**Which of the crystals of three elements has the wanted minimum direct gap**

The target is a minimum direct gap of 1.11 eV, within 0.03 eV, among 9 crystals of three elements. Each candidate's minimum direct gap is calculated in turn with PBEsol in Quantum ESPRESSO 7.5.

Below is the formation energy of each candidate, taken from earlier calculations.

| candidate | structure | formation energy (eV/atom) |
|---|---|---|
| Ga6AsP5 | P-4m2 | -0.3871 |
| GaInN2 | Pna2_1 | -0.3125 |
| SrCa2Se3 | P-3m1 | -2.0497 |
| TiGaAu | half-Heusler | -0.4322 |
| Tl3AsS3 | R3m | -0.2921 |
| ZnSnO3 | R32 | -1.5866 |
| NbCuO3 | R-3 | -1.9269 |
| ScIn3N4 | P-43m | -0.4477 |
| LiCu3O2 | R-3m | -0.7450 |

In earlier results for crystals of three elements, the minimum direct gap was mostly smaller where the formation energy was higher. I took this as the guide for the search.

TiGaAu comes first. The calculation gives 0.93 eV.

The result is below the target, so I took LiCu3O2, with a lower formation energy of -0.7450 eV/atom. It gives 1.29 eV.

The last two results give a linear estimate of about -0.5886 eV/atom for the formation energy. Among the remaining candidates, ScIn3N4 is nearest at -0.4477 eV/atom. It gives 1.12 eV.

ScIn3N4 meets the target with 1.12 eV, after three runs.